Target: a volume per atom of 9.27 Å³ for MgZnAl4O8 (F-43m), within 0.01 Å³. Parameter: biaxial strain in the (111) plane. Method: rigid-ion Morse in LAMMPS 22 Jul 2025. Only the settings -0.75, 0, +0.75 and +1.5 % can be run.

At 0 %, the calculated value is 9.36 Å³. Stretching a crystal usually gives it more volume, and the value so far is too high. The next run accordingly uses -0.75 % and yields 9.27 Å³. This meets the target of 9.27 Å³ within the tolerance, and the search stops here.